# Dependence of the pressure of AlN (zinc blende) on isotropic strain

Target: a pressure of -7.47 GPa ± 0.50 GPa for AlN (zinc blende). Parameter varied: isotropic strain. Method: r2SCAN, the unnamed code. Calculations can be carried out at the following settings only: +0.5, +1, +1.5, +2, +2.5 and +3 %.

An initial run at +2 % returns -11.14 GPa. At this stage the result is too low, and compressing the lattice raises the pressure. Setting +1 % is therefore run next. It gives -5.92 GPa. The last two runs, joined by a straight line, place the target at about +1.30 %. At +1.5 %, the nearest setting available, the result is -8.62 GPa. Settings +1 % and +1.5 % are neighbours, and the target of -7.47 GPa lies between their results. Neither result is acceptable. The closest is that for +1.5 %, namely -8.62 GPa, and linear interpolation between the two suggests the target would be met at about +1.29 %.